Among 9 crystals that contain lead, one with an effective electron mass of 0.328 mₑ, within 0.030 mₑ, is sought. Calculations use PBE in VASP 6.6.1, for one candidate at a time.

The following table lists the band gap of the candidates. All values come from earlier calculations.

```
candidate   structure  band gap (eV)
Sr2TiPbO6       Fm-3m            1.6
Sr3Zr2PbO9     P4/mmm            1.1
Ba2Zn3PbO6         C2            2.5
Mg2Pb3Se5      I4/mmm            0.7
Cs2Pb2Cl5F       Amm2            2.5
LaAlSnPbO6      F-43m            3.2
SnPbCl4        Pmn2_1            3.2
SiPbB2O6          R-3            4.4
Tl2SnPbI6        P4/m            1.1
```

The choice follows a trend seen in earlier results for crystals that contain lead. Those with a larger band gap mostly have a larger effective electron mass. The first candidate is Sr2TiPbO6. Its effective electron mass comes out at 0.373 mₑ. This lies above the target. We therefore try Sr3Zr2PbO9, whose band gap is smaller, at 1.1 eV. Its result is 0.345 mₑ. The crystal matches the target within the tolerance. The search ends.